## Identifying a crystal with a set ionisation energy among films with (100) faces

Using GPAW with PBE0@PBE, ionisation energy is calculated candidate by candidate to find which of 12 films with (100) faces reaches 9.66 eV within 0.10 eV. Geometry relaxation had been carried out with r2SCAN before these calculations.

The table below lists the band gap of each candidate, known from earlier calculations.

```
candidate	crystal structure	film	band gap (eV)
MgSb2O6(100)	P4_2/mnm	9.5 Å	4.23
SiO2(100)	P4_12_12	7.6 Å	8.28
SnSiO4(100)	P-42_1m	4.5 Å	5.30
Pb2SeS(100)	Pmn2_1	4.3 Å	2.94
AlGaInN3(100)	P2_1	9.8 Å	3.18
CsCSN(100)	Pnma	4.0 Å	5.90
Cd2TeSe(100)	Pmn2_1	6.7 Å	3.14
BaZrO3(100)	I4/mcm	6.0 Å	5.56
Sr2HfSnO6(100)	I4/m	5.7 Å	5.26
Ga2SeS(100)	Pmn2_1	9.3 Å	2.52
Al2BAsP2(100)	Imm2	9.2 Å	2.34
GaB2As3(100)	Imm2	5.4 Å	1.22
```

Earlier results for films with (100) faces indicate that those with a larger band gap mostly have a higher ionisation energy, which is used to guide the search.

We begin with Cd2TeSe(100), obtaining 6.49 eV. A larger band gap is needed, and SiO2(100) (8.28 eV) is calculated next, returning 9.61 eV. Matching the target of 9.66 eV, this crystal is the one sought, found after two runs.